To find the biaxial strain in the (100) plane at which SiO2 (Ima2) has a volume per atom of 18.156 Å³ (within 0.020 Å³), calculations were run with r2SCAN using the unnamed code. Calculations exist at 0, +0.75, +1.5 and +2.25 %. Settings in between were not run.

Starting at 0 %, the calculation gives 17.876 Å³. Because stretching a crystal usually gives it more volume, a value that is too low tells us which side to search next. The next setting is +0.75 %, with a result of 18.018 Å³. A straight line through the last two runs reaches the target at about +1.48 %. The nearest available setting is +1.5 %, which gives 18.144 Å³. The result is within the tolerance, so the search stops here.